The question was what biaxial strain in the (0001) plane brings the strain normal to the plane of TaWSe2S2 (P3m1) to −0.89 %, give or take 0.09 %. I searched for the answer with PBE+D3(BJ) in VASP 6.6.1. Any run I do has to be at one of -3, -1.5, +1.5 and +3 %, as no other settings are possible.

Starting at +1.5 %, I got a value of −0.41 %.

The last result was too high, and since a crystal that is stretched in a plane usually gets thinner across it, +3 % was the sensible next setting. That run gave −0.83 %. This meets the target of −0.89 % within the tolerance, and I ended the search after two runs.